### Finding the strain along [110] under uniaxial stress at which TiO2 (I4_1/amd) has the desired minimum optical phonon frequency

Runs with PBEsol in VASP 6.6.1 were used to locate the strain along [110] under uniaxial stress at which the minimum optical phonon frequency of TiO2 (I4_1/amd) equals 125.96 cm⁻¹ to within 1.00 cm⁻¹. Calculations can only be done at -2, -1, 0, +1 and +2 %.

The first run, at 0 %, gives 139.51 cm⁻¹. The result lies above the target, so a second point is needed to find the direction. At -1 % the value is 143.48 cm⁻¹. Since the result moved the wrong way, the search turns around to +1 %. The value there is 133.75 cm⁻¹. Drawing a straight line through the last two results gives roughly +2.6 %. The next run is at +2 %, the nearest available setting, and gives 126.08 cm⁻¹. That is within the tolerance, so the search stops here.